Candidate search for a specified elastic constant C13 among crystals of space group P-3m1

Among 8 crystals of space group P-3m1, a crystal with an elastic constant C13 of 47.80 GPa, within 4.00 GPa, was sought. Candidates were calculated one after another using PET-OMat-S in UPET. Earlier calculations had already given mean nearest-neighbour distance for every candidate. These values are listed below.

| candidate | mean nearest-neighbour distance (Å) |
|---|---|
| LaScAl2O6 | 1.95 |
| Co2CuAuSn2 | 2.62 |
| HfTi2CN2 | 2.18 |
| Al6Co3Ni2Ag | 2.47 |
| ScMn2Sb2 | 2.74 |
| NiCu2Ag | 2.54 |
| LaGa2N3 | 2.27 |
| CoPtTe2 | 2.68 |

In earlier results for crystals of space group P-3m1, a lower elastic constant C13 was mostly found where the mean nearest-neighbour distance was larger. This trend guided the search. The search began with ScMn2Sb2, whose elastic constant C13 came out as 21.30 GPa. To bring the value up toward the target, NiCu2Ag was taken next for its smaller mean nearest-neighbour distance of 2.54 Å. The result was 88.17 GPa. The last two results, joined by a straight line, suggested a mean nearest-neighbour distance of about 2.66 Å. The next run was therefore for CoPtTe2, at 2.68 Å, and gave 81.17 GPa. Outcome of the search: no match. Following the results and the rule used to choose candidates, the mean nearest-neighbour distance of the wanted crystal was expected to lie between 2.68 Å and 2.74 Å. No untried candidate was in that window. The closest value, 21.30 GPa, came from ScMn2Sb2.